**The longitudinal speed of sound of crystals with the half-Heusler structure and selection of a candidate with the target value**

The aim was to find which of 11 crystals with the half-Heusler structure has a longitudinal speed of sound of 4.83 km/s to within 0.10 km/s. Candidates were calculated one after another with GPAW 26.7.0 at the WC level. Values of the volume per atom are available from earlier calculations for all candidates and are collected in the following table.

```
candidate  volume per atom (Å³)
ScNiSb                   18.307
ZrCoAs                   16.069
TiInAu                   20.414
ScPdAs                   18.594
HfNiGe                   16.290
ScNiP                    14.809
ZrNiSn                   18.648
HfInAu                   21.822
ScNiBi                   19.558
ScPdP                    17.441
ZrCoP                    15.006
```

Earlier results for crystals with the half-Heusler structure show that those with a larger volume per atom mostly have a lower longitudinal speed of sound. This trend was used to guide the choice of candidates. For ScPdP, the first candidate, the longitudinal speed of sound was calculated as 5.68 km/s. This result is too high, so a crystal with a larger volume per atom was chosen next: ScNiBi, whose volume per atom is 19.558 Å³. It gave 4.53 km/s. A straight line through the last two results put the target at a volume per atom of about 19.006 Å³. Of the candidates left, ZrNiSn came nearest, at 18.648 Å³, and gave 5.50 km/s. The search was ended without a match after three runs. From the results obtained and the rule used to guide the search, the wanted crystal would be expected to have a volume per atom between 18.648 Å³ and 19.558 Å³, but none of the untried candidates falls within this interval. The closest value was found for ScNiBi, at 4.53 km/s.